At which pressure does the Fermi velocity of GeSn2C (P-4m2) come to 3.878 ×10⁵ m/s, within 0.008 ×10⁵ m/s? This is answered by PBE+D3 calculations carried out in GPAW. The calculations were based on structures previously relaxed with PBE. Results can be obtained at 0, 2, 4 and 6 GPa and at no intermediate or additional settings.

The calculation at 0 GPa yields 3.733 ×10⁵ m/s.
The opening run at the outermost setting gave too low a value. The search was accordingly continued on the only side left, with 4 GPa, for which 3.873 ×10⁵ m/s was obtained.
The target of 3.878 ×10⁵ m/s is thus met within the tolerance, and the search is concluded after two runs.